Our task is to find, among 11 films that contain lithium, a crystal whose ionisation energy equals 2.54 eV within 0.20 eV. Calculations with PBE in Quantum ESPRESSO 7.5 are carried out for one candidate at a time.

The table below lists the mean nearest-neighbour distance of the candidates, as obtained in earlier calculations.

```
candidate,crystal structure,film,mean nearest-neighbour distance (Å)
LiAlO2(11-20),R-3m,8.5 Å,1.8897
LiBiO3(11-20),R-3c,5.5 Å,1.9993
LiInO2(001),I4_1/amd,7.1 Å,2.1847
LiGeBO4(100),I-4,6.8 Å,1.5852
LiPbIO(010),C2/m,4.1 Å,2.1126
Li2NbBiO6(11-20),R-3,5.3 Å,1.9525
Na3Li3Sb2(11-20),P3m1,5.1 Å,2.8274
LiBC(11-20),P6_3/mmc,4.1 Å,1.6870
LiP5(100),Pna2_1,15.7 Å,2.2693
NaLi2Bi(0001),–,"8 Å, Na at the surface",2.8637
BaLi4N2(110),I4_1/amd,4.1 Å,1.9766
```

Earlier results for films that contain lithium show that those with a larger mean nearest-neighbour distance mostly have a lower ionisation energy. This guides the choice of the next candidate. The first calculation, for LiInO2(001), yields an ionisation energy of 5.30 eV. This is too high, so a crystal with a larger mean nearest-neighbour distance is taken next: Na3Li3Sb2(11-20), with a mean nearest-neighbour distance of 2.8274 Å. It gives 2.46 eV. This meets the requirement, and the search is complete after two runs.